Biaxial strain in the (0001) plane required for a target strain normal to the plane in Sr3CdIrO6 (R-3c)

At which biaxial strain in the (0001) plane does the strain normal to the plane of Sr3CdIrO6 (R-3c) reach -1.13 %, within 0.10 %? Calculations with LDA in the unnamed code answer this. The available settings are limited to -1.6, -0.8, +0.8 and +1.6 %.

Starting at -1.6 % gives a value of 1.10 %. So far the value was too high. The next setting, -0.8 %, lies on the side indicated by the fact that a crystal that is stretched in a plane usually gets thinner across it. Its result was 0.54 %. By a straight line through the two latest values, the target lies at about +1.59 %. At +1.6 %, the nearest setting, the result is -1.07 %. The value is close enough to the target, so no further run is needed. The search took three runs.